This section determines the biaxial strain in the (010) plane at which the density of AlGa4In3As8 (Pm) reaches 5.432 g/cm³, within 0.010 g/cm³, using LDA calculations in CP2K. Calculations are available only at the settings -1, 0, +1 and +2 %.

At 0 %, the initial run gives 5.359 g/cm³.

The value obtained so far is too low. Since stretching a crystal usually lowers its density, the next run uses -1 %, which gives 5.428 g/cm³.

With the result inside the tolerance, the search is complete after two runs.